Among 12 crystals of space group Cm that contain aluminium, one is sought whose Young's modulus lies within 4.00 GPa of 169.22 GPa. Candidates are calculated one after the other, using PET-OMAD-S in UPET. The volumes per atom of the candidates come from earlier calculations. They are as follows.

```
candidate      volume per atom (Å³)
Al2Ga2SbAsP2                   22.8
AlGa2In3P6                     22.7
AlGa2InSbAs3                   25.5
TaNb3Al8                       15.9
AlGa2In3As6                    25.4
Al3Ga3Sb2P4                    22.7
Al2In4Sb2AsP3                  26.6
Al2InAsP2                      22.7
TiTaNb2Al8                     15.8
AlGaSbP                        24.2
MgHf2ZnAl8N12                  11.4
AlGa2In2P5                     22.1
```

Earlier data on crystals of space group Cm that contain aluminium link the volume per atom to the Young's modulus. A larger volume per atom there mostly means a lower Young's modulus. This directs the search.

AlGaSbP is calculated first. It gives 84.68 GPa. Below the target. The search turns to TiTaNb2Al8, whose volume per atom is 15.8 Å³, a smaller value. Its result is 176.00 GPa. A straight line through the last two results puts the target at a volume per atom of about 16.4 Å³. Of the candidates left, TaNb3Al8 comes nearest, with 15.9 Å³. It gives 169.02 GPa. The crystal meets the target. No further candidates are needed.